Here the aim was an ionisation energy of 4.30 eV, within 0.08 eV, among 14 films that contain selenium. Each candidate was calculated in turn at the LAK level in VASP 6.6.1. Each structure had been relaxed with r2SCAN before the present calculations. Below, the candidates are listed together with their band gap, taken from earlier calculations.

| candidate | crystal structure | film | band gap (eV) |
|---|---|---|---|
| Cd2Pb3Se5(010) | C2/m | 12.0 Å | 1.51 |
| MgCdSe2(11-20) | R-3m | 7.9 Å | 1.12 |
| Pb3Se2S(11-20) | P-3m1 | 8.5 Å | 1.58 |
| NaInSe2(11-20) | R-3m | 4.0 Å | 2.75 |
| CdSeO4(100) | Pmn2_1 | 13.1 Å | 2.86 |
| SnPbTeSe(100) | P4/nmm | 6.6 Å | 0.33 |
| Na4SeS(101) | P4/mmm | 7.7 Å | 2.78 |
| Sn4PbTe4Se(100) | I4/mmm | 8.8 Å | 0.63 |
| Mg3Se2S(10-10) | P-3m1 | 13.1 Å | 1.15 |
| PtSnSe(001) | P2_13 | 6.4 Å | 0.94 |
| MgCd2Te2Se(010) | Cm | 9.0 Å | 2.36 |
| ZnHgSeS(11-20) | P3m1 | 8.1 Å | 1.91 |
| ZrSe2(100) | Pca2_1 | 13.3 Å | 1.21 |
| Cd3Te2Se(010) | Imm2 | 13.5 Å | 1.64 |

Earlier results for films that contain selenium show that those with a larger band gap mostly have a higher ionisation energy, and this trend guided the choice of candidates.

With CdSeO4(100) as the first candidate, the ionisation energy is 8.30 eV.

With the value above the target, we turned to SnPbTeSe(100), whose band gap is smaller at 0.33 eV, giving 4.24 eV.

Since its value matches the target of 4.30 eV within the tolerance, this crystal is the one that was looked for.